# The thickness of a film with (100) faces that gives CoPtSiGe (Pmn2_1) a chosen surface energy

At which thickness of a film with (100) faces does the surface energy of CoPtSiGe (Pmn2_1) reach 1.872 J/m²? A deviation of 0.020 J/m² is allowed. The runs use r2SCAN in VASP. The settings at which a calculation may be performed are restricted to 3.5, 5.2, 7 and 8.7 Å.

The search begins at 3.5 Å. There the value is 1.414 J/m². The first value was too low. It came from a setting at the end of the range. Every other setting lies on the same side. We try 5.2 Å and get 1.815 J/m².

Progress, but not enough. The next run goes further, to 8.7 Å. The result is 1.904 J/m². The results at 5.2 Å and 8.7 Å bracket the target. A run at 7 Å lies in between. It gives 1.863 J/m². This is within the tolerance. The search ends here.

All runs are collected in the table below. The order is the order of calculation.

| thickness (Å) | surface energy (J/m²) |
|---|---|
| 3.5 | 1.414 |
| 5.2 | 1.815 |
| 8.7 | 1.904 |
| 7 | 1.863 |